We want to find the pressure at which W3MoO12 (I4mm) has a density of 6.33 g/cm³, within 0.02 g/cm³. The runs are done with r2SCAN in VASP 6.6.1. Keep in mind that calculations are available only at 0, 3, 6, 9 and 12 GPa, so the answer has to be one of these settings.

The first run, at 12 GPa, gives 6.60 g/cm³. So far the result is too high. Recall that pressure raises the density. Following that, we try 9 GPa next and obtain 6.52 g/cm³. From the last two runs, a linear estimate gives roughly 1.9 GPa. The closest available choice is 3 GPa, where we find 6.32 g/cm³. That is close enough to the target of 6.33 g/cm³, and the search ends after three runs.